## Reaching a target maximum atomic spin moment in VWSe2S2 (P3m1) by varying the biaxial strain in the (0001) plane

The task is to find the biaxial strain in the (0001) plane that brings the maximum atomic spin moment of VWSe2S2 (P3m1) to 1.02 μB, within 0.01 μB. Each run is an r2SCAN+rVV10 calculation in VASP 6.6.1. Before these calculations, all structures had been relaxed with PBE+D3(BJ). Runs are available only at 0, +1, +2 and +3 %.

We begin at 0 %. The result is 1.00 μB. The search starts at the edge of the range of settings. That first value is already too low. So every remaining candidate lies on one side. Next comes +2 %. The result is 1.04 μB.

The last two runs define a straight line. That line hits the target at roughly +1.0 %. The run at +1 %, the nearest setting, gives 1.02 μB. This meets the target within the tolerance. The search took three runs.